### Searching crystals of three elements for a chosen minimum direct gap

In this example we search 12 crystals of three elements for one with a minimum direct gap of 2.5 eV, within 0.1 eV. Each candidate's minimum direct gap is calculated in turn with r2SCAN+D3(BJ) in the unnamed plane-wave code.

For every candidate we already know the mean atomic mass, as shown in the following table.

| candidate | structure | mean atomic mass (u) |
|---|---|---|
| LiAsBr4 | C2/m | 66.9 |
| SiGeO4 | P-6m2 | 27.5 |
| WTeSe | P-6m2 | 130.1 |
| LuGaO3 | Imm2 | 58.5 |
| TiGeO4 | Cmmm | 30.7 |
| Si4GeC5 | I-4m2 | 24.5 |
| Sn3Se5S | Cm | 87.0 |
| NaTaO2 | P6_3/mmc | 59.0 |
| AlAgO2 | P6_3/mmc | 41.7 |
| InAgS2 | I-42d | 71.7 |
| H9C14I | Pnma | 12.7 |
| Hf3SnO8 | Immm | 65.2 |

For crystals of three elements, earlier results suggest that the minimum direct gap is mostly smaller where the mean atomic mass is higher. This is our guide in choosing the next candidate. We begin with Hf3SnO8, which gives a minimum direct gap of 3.5 eV. The result is above the target, so the next candidate should have a higher mean atomic mass. We choose Sn3Se5S, with 87.0 u, and get 1.1 eV. A straight line through the last two results puts the target at a mean atomic mass of about 74.3 u. Of the crystals left, InAgS2 comes nearest, with 71.7 u, and it gives 0.8 eV. With InAgS2, we have moved away from the target despite the rule of thumb. The mean atomic mass alone does not decide the result, and we carry on searching. Since the value is too low, we look for a lower mean atomic mass. LiAsBr4 has 66.9 u, and its result is 2.4 eV. This is close enough, so this crystal is our answer after four runs.